Which biaxial strain in the (001) plane gives ZrHClO (Pmm2) the density we want?

At which biaxial strain in the (001) plane does the density of ZrHClO (Pmm2) reach 4.251 g/cm³, within 0.010 g/cm³? I answer this with PBE calculations in VASP. I can only run the calculations at -1.6, -0.8, 0, +0.8 and +1.6 %, so the answer must be picked from these settings.

My first run, at +0.8 %, gives 4.115 g/cm³. The value so far is too low. Since stretching a crystal usually lowers its density, I know which side to search on, and I try -0.8 % next. It gives 4.213 g/cm³.

By a straight line through the two most recent points, the target lies at about -1.42 %. At -1.6 %, the closest setting I can use, I get 4.256 g/cm³. This is within the tolerance of the target, so I stop here after three runs.